Target for this search: a maximum zone-centre phonon frequency without LO shift of 212.72 cm⁻¹, within 20.00 cm⁻¹, among 16 crystals that contain vanadium. Candidates are calculated in turn with MACE-MPA-0 in MACE. From earlier calculations, volume per atom is already known for each candidate:

```
candidate          volume per atom (Å³)
NaLiV2Se4 (P2/m)                  20.43
SrCaVO4 (I4mm)                    13.13
TiTa2VC4 (P2/m)                   10.39
Ti2VCrC4 (C2/m)                    9.19
TaNbV2Si4 (Pmmm)                  14.40
K2TaVO6 (Fm-3m)                   12.25
NbVCS (R3m)                       12.85
TiTaVC (R3m)                      13.92
ZrVSi4 (P2)                       14.53
HfTi3V2N6 (Pmm2)                   9.70
V2ZnSe4 (spinel)                  21.49
ZrV2N3 (C2/m)                     10.12
Ti3VSi4Ge4 (Imm2)                 14.79
VMn2Al (Heusler)                  12.17
VRe2Sn (Ama2)                     16.05
V3Pt (Pm-3n)                      13.88
```

For crystals that contain vanadium, earlier results indicate that maximum zone-centre phonon frequency without LO shift mostly falls where volume per atom is larger. The search uses this to pick candidates. Starting with Ti3VSi4Ge4, the calculation gives 270.00 cm⁻¹. Since the result is above the target, VRe2Sn is chosen next for its larger volume per atom of 16.05 Å³. Its result is 268.12 cm⁻¹. Too high. Next is NaLiV2Se4, whose volume per atom of 20.43 Å³ is larger, with a result of 225.08 cm⁻¹. With this result the crystal that was looked for has been found.